The aim is to find the strain along [100] under uniaxial stress at which CrMoBiSb3 (Pm) has a density of 8.51 g/cm³, to within 0.01 g/cm³. I use PBEsol in VASP. Runs are available at -2.4, -1.2, 0, +1.2 and +2.4 % and at no other settings.

Starting at 0 %, I get 8.66 g/cm³.

So far the result is too high. Because stretching a crystal usually lowers its density, the next run used +2.4 %. It gives 8.51 g/cm³. It matches the target of 8.51 g/cm³ within the tolerance. Search complete.